For SiC (zinc blende), the biaxial strain in the (001) plane is sought at which the mean nearest-neighbour distance comes to 1.881 Å (within 0.002 Å). Calculations with SCAN in VASP were used for this. The available settings are limited to -3, -2, -1 and 0 %.

The initial run was done at -2 % and yields 1.867 Å.

The value so far is too low. Since stretching a crystal usually moves its atoms apart, the next run uses 0 %, which gives 1.884 Å.

The target lies between the results at -2 % and 0 %, so -1 % is tried next. It gives 1.876 Å.

Neither -1 % nor 0 % gives a result within tolerance, although the target of 1.881 Å lies between them and no setting exists in between. The nearer of the two is 0 %, at 1.884 Å. Interpolating linearly, the target would be reached at about -0.4 %.